A hunt through crystals of space group R-3m for a given formation energy

The task: find, among 15 crystals of space group R-3m, a crystal whose formation energy comes within 0.10 eV/atom of -0.45 eV/atom. SevenNet 0.13.0 computes one candidate after the other with SevenNet-0.

Each candidate's mean nearest-neighbour distance comes from earlier calculations and appears in the table below.

| candidate | mean nearest-neighbour distance (Å) |
|---|---|
| Zr2AlN | 2.4595 |
| In2Pd3Ge | 2.6482 |
| SrReF6 | 2.0681 |
| RbIF2 | 2.2764 |
| Zr3HfO8 | 2.2124 |
| GaAlN2 | 2.0550 |
| Li3Ga2 | 2.6812 |
| NaBiO2 | 2.4657 |
| Na4LiF5 | 2.2761 |
| InFe2Co4Ge | 2.4325 |
| InSb | 3.0672 |
| LiBiO2 | 2.3827 |
| HfNbC2 | 2.2772 |
| MgAg | 2.8921 |
| ZnGeTe2 | 2.9226 |

Earlier data on crystals of space group R-3m suggest that the mean nearest-neighbour distance and the formation energy rise together: a larger mean nearest-neighbour distance mostly comes with a higher formation energy. The choice of candidates follows this.

The first candidate is InSb, and its formation energy comes out at -0.01 eV/atom.

That is too high, so we pick a crystal with a smaller mean nearest-neighbour distance: ZnGeTe2, with 2.9226 Å. It gives -0.15 eV/atom.

A linear estimate places the target at a mean nearest-neighbour distance of about 2.6127 Å. The candidate nearest to that is In2Pd3Ge, at 2.6482 Å, and it gives -0.46 eV/atom.

That matches the target of -0.45 eV/atom, and the search ends after three runs.